Our goal is a density of 6.247 g/cm³ for TaNbV2O8 (Immm), within 0.005 g/cm³, and the setting we can change is the strain along [001] under uniaxial stress. We find it by running PBE calculations in VASP. Only the following settings are open to us for calculations: -0.8, 0, +0.8 and +1.6 %. Any answer must come from one of these.

To start, we run the calculation at 0 %. It gives 6.214 g/cm³. Let us use what we know from physics. The current value is too low, and stretching a crystal usually lowers its density. That points us toward −0.8 %, and the calculation gives 6.247 g/cm³. We have reached 6.247 g/cm³ within the tolerance, and the search ends here.